Maximum zone-centre phonon frequency without LO shift of HfC (P6_3mc) as a function of biaxial strain in the (0001) plane

Calculations with PBE in VASP are used to find the biaxial strain in the (0001) plane that brings the maximum zone-centre phonon frequency without LO shift of HfC (P6_3mc) to 661 cm⁻¹ within 1 cm⁻¹. Calculations are available only at the following settings: -1.5, -1, -0.5 and 0 %.

The search begins at 0 %, which gives 654 cm⁻¹. The first run used the setting at one end of the available range, and its result was too low. Only settings on one side therefore remain, and the next run uses -1 %. It gives 660 cm⁻¹. The result is close enough to the target, and the search stops after two runs.